**Finding the strain along [001] under uniaxial stress that gives In2Au (antifluorite) a target basal-plane Drude plasma energy**

The question addressed here is what strain along [001] under uniaxial stress gives In2Au (antifluorite) a basal-plane Drude plasma energy of 7.46 eV, to within 0.01 eV. Each step is a calculation with PBEsol, carried out in GPAW 26.7.0. The available settings are limited to -1, -0.5, +0.5 and +1 %.

Starting at −1 %, the value obtained is 7.48 eV. The first run used a setting at one end of the available range, and its value was too high. Only settings on one side therefore remain, and the next is −0.5 %, which gives 7.46 eV. The value is accepted, being within the tolerance, and the search ends.